Search among 9 yttrium-doped crystals for a change in volume per atom of -1.3 %, within 0.2 %. Each change in volume per atom is calculated separately, with MACE-MPA-0 in MACE 0.3.16.

We start from known values. Earlier calculations give the following distance to the site's neighbours for the candidates:

```
candidate  crystal structure                                                                defect  mean distance to neighbours (Å)
Cu2ZnSnS4                I-4                                             Y-doped, cell of 32 atoms                             2.59
ZrHf3O8                 Pmm2                                             Y-doped, cell of 24 atoms                             2.27
La2Ti2O7              Cmc2_1                                             Y-doped, cell of 44 atoms                             2.38
Hf2Si3C5                P3m1                                             Y-doped, cell of 40 atoms                             2.31
MgZn2O3                 P3m1  Y-doped, +0.75% biaxial strain in the (0001) plane, cell of 24 atoms                             2.14
ScSbO4                  Cmmm                                             Y-doped, cell of 24 atoms                             2.23
SrSc2O4                 Cmcm                                             Y-doped, cell of 42 atoms                             2.39
LaBi2                   Cmce                                             Y-doped, cell of 24 atoms                             3.41
CaLa2S4                I-42d                                             Y-doped, cell of 28 atoms                             2.94
```

Earlier results for yttrium-doped crystals show a trend. Those with a larger distance to the site's neighbours mostly have a smaller change in volume per atom. This guides the choice.

The search begins with Y-doped La2Ti2O7, whose change in volume per atom is -1.0 %. The result is above the target. So the next pick is Y-doped SrSc2O4, with a larger distance to the site's neighbours of 2.39 Å. It gives -1.4 %. That is close enough to -1.3 %. This crystal is the answer.